The aim was to find, among 13 crystals that contain ruthenium, a crystal whose density of states near the Fermi level is 1.033 states/eV per atom to within 0.040 states/eV per atom. Each candidate was calculated separately using RPBE in SIESTA.

The mean nearest-neighbour distance of each candidate is known from earlier calculations and is listed below.

\begin{tabular}{lr}
\hline
candidate & mean nearest-neighbour distance (Å) \\
\hline
TiTaPtRu (Pmmm) & 2.7632 \\
Ru3Mo2 (R-3m) & 2.7523 \\
NbAlRu2 (Heusler) & 2.6945 \\
Nb2Ru3 (R-3m) & 2.7704 \\
RuMo (R-3m) & 2.7723 \\
RhRu (R-3m) & 2.7095 \\
CuPtIrRu (P4mm) & 2.6805 \\
NiPtRuSi6 (Imm2) & 2.4059 \\
LaRuSi3 (I4mm) & 2.5543 \\
NbCoIrRu (Pmmm) & 2.7062 \\
RuO2 (rutile) & 1.9726 \\
TiCuRuW (P4mm) & 2.6326 \\
Ru4Si3Ge (Pm) & 2.4793 \\
\hline
\end{tabular}

Among crystals that contain ruthenium, a larger mean nearest-neighbour distance has generally gone together with a higher density of states near the Fermi level in earlier results. The selection here is guided accordingly.

The calculation for NbAlRu2, the first candidate, gives 0.067 states/eV per atom. The value is too low. Moving to a larger mean nearest-neighbour distance, the next candidate was RuMo, with 2.7723 Å, and it gave 1.063 states/eV per atom. This crystal is accordingly the one that was being looked for, and no further candidates need to be examined.